To find which of 13 crystals of four elements has a longitudinal speed of sound of 6.845 km/s within 0.200 km/s, I calculated the candidates one by one with MACE-MPA-0 in MACE. For all candidates, the mean atomic mass is known beforehand. The values are listed below.

| candidate | mean atomic mass (u) |
|---|---|
| LaSc2GaO6 (R3) | 39.45 |
| CsLaTa2O6 (Fm-3m) | 72.97 |
| BaSrPb2O6 (Fm-3m) | 73.53 |
| CdHgC2O6 (R-3) | 43.30 |
| Nb3Co3Si2Ge (P-6) | 64.92 |
| ScZn4AlO7 (P6_3/mmc) | 34.27 |
| Ba2LaRuO6 (R-3) | 61.06 |
| CuAgSb2Se4 (Pmn2_1) | 91.35 |
| MgGa4CdO8 (F-43m) | 38.83 |
| Al2Ga4As5P (P1) | 61.54 |
| BaTiSO2 (P4/mmm) | 49.85 |
| MnAgPtPb (F-43m) | 141.27 |
| Zr3Ti3WN7 (Cm) | 49.94 |

I picked the next candidate using a trend seen in earlier results for crystals of four elements, where those with a higher mean atomic mass mostly have a lower longitudinal speed of sound.

The first candidate is BaSrPb2O6, whose longitudinal speed of sound comes out as 4.829 km/s. The value is below the target. Moving to a lower mean atomic mass, I calculated ScZn4AlO7, whose mean atomic mass is 34.27 u, and found 6.871 km/s. With this result, the crystal meets the target value 6.845 km/s, and no further candidates were needed.